Crystals of space group P3m1 screened for a given effective hole mass

This search went through 11 crystals of space group P3m1 to find one with an effective hole mass of 0.16 mₑ, within 0.04 mₑ, with the effective hole mass obtained for each candidate in turn from r2SCAN+rVV10 calculations in VASP.

Earlier calculations had given the minimum direct gap for every candidate. The values were as follows.

| candidate | minimum direct gap (eV) |
|---|---|
| Hf4SeS7 | 1.4 |
| GeBi3SbSe7 | 0.5 |
| ScGeBi3Te7 | 1.1 |
| Al3SbAs2 | 1.2 |
| ZnPbTeSe | 1.6 |
| GeBi3SbS7 | 0.8 |
| MgHfGe2O5 | 1.4 |
| BeCdSeS | 1.5 |
| W2Mo2Se7S | 0.8 |
| Hf5Se7S3 | 1.5 |
| Al3B5P2N6 | 0.3 |

The choice of the next candidate followed earlier results for crystals of space group P3m1, in which a larger minimum direct gap was mostly accompanied by a larger effective hole mass.

First, MgHfGe2O5 was calculated, giving an effective hole mass of 4.30 mₑ. With the result too high, we chose GeBi3SbSe7, whose minimum direct gap of 0.5 eV was smaller. Its calculation gave 0.26 mₑ. Because the last result was too high, Al3B5P2N6, with a smaller minimum direct gap of 0.3 eV, was calculated next and gave 0.11 mₑ. After three runs, the search was stopped. The results and the search rule placed the minimum direct gap of the wanted crystal between 0.3 eV and 0.5 eV, and no remaining candidate had a value there. Of the crystals computed, Al3B5P2N6 came closest, with 0.11 mₑ against the target of 0.16 mₑ.